Goal for Al4Sb3As (I-42m): find the biaxial strain in the (001) plane that gives a mean nearest-neighbour distance of 2.5427 Å, to within 0.0020 Å. Runs are done in VASP 6.6.1 at the PBEsol level. Calculations are limited to -2.4, -1.2, 0, +1.2 and +2.4 %.

Run 1, at 0 %, yields 2.5541 Å.

Current value too high. As stretching a crystal usually moves its atoms apart, -1.2 % is the setting to try now. It gives 2.5439 Å. That is within the tolerance of the target, so the search stops here.